### Finding the biaxial strain in its plane that gives GeSe (single layer) the wanted electron affinity

The question is at which biaxial strain in its plane the electron affinity of GeSe (single layer) reaches 3.50 eV, within 0.01 eV. I answered it with PBEsol calculations in GPAW 26.7.0. We can only run at -2, -1, 0, +1 and +2 %, which means the closest match among those is the best we can report.

At -2 %, the first calculation comes out at 3.37 eV. Since the first run used an extreme setting and its value was too low, the search can only move one way from there. The next run, with 0 %, gave 3.42 eV. That moved the right way but not far enough, so the next run is further on, at +1 %. It gives 3.50 eV. That sits within the tolerance of the target, so no further runs are needed. Total: three runs.